One candidate at a time, calculations with PBE in VASP 6.6.1 determine the effective hole mass until one of 12 crystals of three elements gives 2.090 mₑ within 0.080 mₑ. Each candidate already has a calculated band gap from earlier work, listed here:

| candidate | structure | band gap (eV) |
|---|---|---|
| ZnSiN2 | R3m | 0.58 |
| GeSnC2 | P6_3mc | 1.21 |
| ZnCd2Te3 | Cm | 0.60 |
| Mg6SeS5 | P3m1 | 2.69 |
| AlB3N4 | P3m1 | 3.63 |
| Ga3In2P5 | Cm | 0.94 |
| Lu4S5O | Cm | 1.84 |
| Al2GaSb3 | I-4m2 | 0.58 |
| YNbO4 | I4_1md | 2.80 |
| MgGa2N2 | R-3m | 1.40 |
| Al4As3P | P-43m | 1.38 |
| Mg2Sn3O8 | P6_3mc | 1.96 |

For crystals of three elements, earlier results link a larger band gap to a larger effective hole mass in most cases. The choice of the next candidate follows this trend.

The search starts with GeSnC2, whose effective hole mass comes out at 0.315 mₑ.

The value is too low, so YNbO4, with a larger band gap of 2.80 eV, comes next and gives 2.048 mₑ.

With this match, the search concludes after two runs.